Target: a lattice parameter a of 5.976 Å (tolerance 0.020 Å) for MgGeAs2 (I-42d), adjusted through the share of As replaced by Sb. Method: PBEsol, VASP. The computed settings are restricted to 0, 25, 50, 75 and 100 %.

Starting at 100 %, the calculation gives 6.424 Å.

A value that is too high at the very end of the range leaves only the settings on one side to be tried, and the search accordingly moved to 75 %, where the result was 6.311 Å.

A linear estimate based on the last two runs gives about 1 %. Of the available settings, 0 % is closest. It yields 5.973 Å.

With this result inside the tolerance, the search is complete. It required three runs.